### Searching crystals of three elements for a chosen band gap

We look for a crystal among 14 crystals of three elements whose band gap is 2.18 eV, within 0.20 eV. The band gap is calculated with HSE06@PBE, using GPAW, for one candidate after the other. Note the two steps: the structures were relaxed with LDA, and the properties were calculated afterwards with a different method.

Before the search begins, the mean atomic mass is known for every candidate. The table lists these values.

<table>
<tr><th>candidate</th><th>mean atomic mass (u)</th></tr>
<tr><td>Hf5SiN8 (I-4)</td><td>74</td></tr>
<tr><td>LaTaO4 (Cmc2_1)</td><td>64</td></tr>
<tr><td>KLaO2 (R-3m)</td><td>53</td></tr>
<tr><td>SiSnC2 (P-4m2)</td><td>43</td></tr>
<tr><td>Cs4BrCl3 (Pmmm)</td><td>90</td></tr>
<tr><td>Y2Si3O9 (P6_3/mcm)</td><td>29</td></tr>
<tr><td>KNO3 (Pnma)</td><td>20</td></tr>
<tr><td>CaClF (half-Heusler)</td><td>32</td></tr>
<tr><td>Mg2CdO3 (P-3m1)</td><td>35</td></tr>
<tr><td>CsKO (half-Heusler)</td><td>63</td></tr>
<tr><td>Si2GeN4 (Pm)</td><td>26</td></tr>
<tr><td>InAlN2 (R-3m)</td><td>42</td></tr>
<tr><td>Zn5HgTe6 (P3m1)</td><td>108</td></tr>
<tr><td>Cd4Te3Se (P-43m)</td><td>114</td></tr>
</table>

Among crystals of three elements, earlier results suggest that the band gap is mostly smaller when the mean atomic mass is higher. The search makes use of this trend. The search starts with SiSnC2, which gives 1.91 eV. That is too low. Moving to a lower mean atomic mass, we take Mg2CdO3, whose mean atomic mass is 35 u. Its result is 3.80 eV. The linear estimate from the last two results is a mean atomic mass of about 42 u. The closest remaining candidate is InAlN2, with 42 u, and it yields 3.26 eV. The search ends without finding the crystal. As the rule guiding the search and the results so far suggest, its mean atomic mass should be between 42 u and 43 u. No candidate that has not yet been tried lies in this interval. Of the crystals computed, SiSnC2 gave the closest value, 1.91 eV.